# Crystals that contain zirconium: looking for a chosen Young's modulus

The question now is which of 10 crystals that contain zirconium has a Young's modulus of 138 GPa, to within 10 GPa. I calculate the Young's modulus with PET-MAD-S 1.6 in UPET, one candidate at a time.

For each candidate the formation energy is already available from earlier calculations. I list them here.

```
candidate,structure,formation energy (eV/atom)
ZrNb3C4,Pmmm,-0.783
Zr2Ti3,Cm,0.048
ZrHfH4,R-3m,-0.558
ZrHfNb2N4,Pmm2,-1.655
ZrHf3NbC3N2,Imm2,-1.396
ZrHf3N4,Cmmm,-1.932
ZrHf5CN5,Cm,-1.828
ZrNbMo2,P2/m,0.050
Zr3HfIn6Au6,I-42m,-0.364
Zr2TiPdSi4,Pm,-0.665
```

Among crystals that contain zirconium, a higher formation energy has mostly gone with a lower Young's modulus in earlier results, so I let that steer the search. To begin, I calculate ZrNb3C4 and obtain a Young's modulus of 432 GPa. Since the value lies above the target, I choose a crystal with a higher formation energy. This is ZrNbMo2 (0.050 eV/atom), which gives 140 GPa. The result lies within the tolerance of the target, which makes this the crystal I wanted.